### Screening of films with (11-20) faces for a prescribed electron affinity

Sought is the crystal among 12 films with (11-20) faces with an electron affinity of 3.48 eV, within 0.09 eV. The electron affinity is calculated one candidate at a time with PBEsol in VASP 6.6.1. Earlier calculations give the following values of band gap for the candidates.

| candidate | crystal structure | film | band gap (eV) |
|---|---|---|---|
| KBrO3(11-20) | R3m | 11.8 Å | 4.00 |
| ZnCdO2(11-20) | P3m1 | 8.4 Å | 0.75 |
| ScInO3(11-20) | R3c | 8.1 Å | 2.08 |
| GaIn4As5(11-20) | R3m | 4.2 Å | 1.50 |
| Mg2AsCl(11-20) | R3m | 10.9 Å | 0.73 |
| Y2O3(11-20) | P-3m1 | 7.3 Å | 2.83 |
| CsK3Tl2Br6(11-20) | – | 7 Å, Tl at the surface | 3.37 |
| NaInSe2(11-20) | R-3m | 5.9 Å | 0.95 |
| MgHgO2(11-20) | P3m1 | 5.1 Å | 1.58 |
| NaTaN2(11-20) | R-3m | 9.3 Å | 1.46 |
| Zn3BeSeS3(11-20) | P3m1 | 5.6 Å | 2.62 |
| AlIn4Sb2P3(11-20) | R3m | 4.3 Å | 1.57 |

Among films with (11-20) faces, a larger band gap has mostly been found together with a smaller electron affinity in earlier calculations, and the search is guided accordingly.

For ZnCdO2(11-20), the first candidate, the electron affinity comes out as 5.01 eV. Too high. A larger band gap is chosen next, that of ScInO3(11-20) (2.08 eV), which yields 4.54 eV. Since the value is too high, CsK3Tl2Br6(11-20) is calculated next for its larger band gap of 3.37 eV. The result is 2.32 eV. From a straight line through the two latest results, a band gap of about 2.70 eV is expected. Of the remaining crystals, Zn3BeSeS3(11-20) (2.62 eV) is nearest, giving 3.48 eV. This matches 3.48 eV within the tolerance, so the search is concluded with this crystal.